ZnCdSeS (P3m1): lattice parameter c controlled by pressure

For ZnCdSeS (P3m1), the pressure is sought at which the lattice parameter c comes to 6.67 Å (within 0.01 Å). The runs use PBEsol in GPAW. Runs are possible only at the following settings: 0, 2, 4 and 6 GPa.

The search starts at 0 GPa, which gives 6.72 Å. The result so far is too high. As pressure usually shortens the lattice parameters, the search moves to 2 GPa, which yields 6.67 Å. This matches the target of 6.67 Å within the tolerance, so the search ends after two runs.